We look for the thickness of a film with (001) faces at which Li2O (Pnma) has a minimum direct gap of 2.766 eV, within 0.007 eV. The runs use PBEsol in the unnamed code. The search is limited to 5.8, 8.7, 11.7 and 14.6 Å. Runs at other settings are not possible.

First run: 5.8 Å, giving 2.450 eV. The first run used an end setting and gave a value that was too low. Only settings on one side remain. The next is 11.7 Å, which gives 2.746 eV. The last step went the right way but not far enough. The next run, at 14.6 Å, gives 2.763 eV. This is within the tolerance, so the search ends.